At which share of Nb replaced by Ta does the density of Nb3WO8 (C2/m) come to 8.309 g/cm³, within 0.200 g/cm³? This is answered with calculations using PBEsol in the unnamed plane-wave code. The choice is limited to 0, 33.3, 66.7 and 100 %, because runs were possible only at these settings.

At 100 %, the first calculation gives 10.306 g/cm³. With the first run at the limit of the range and its value too high, only the settings on the far side were left to try. 66.7 % came next and gave 9.242 g/cm³. A linear estimate from the last two runs puts the target at about 37 %, so the next run is at 33.3 %, the nearest setting available. It gives 8.182 g/cm³. The result lies close enough to 8.309 g/cm³ to count as a match, and the search stopped here.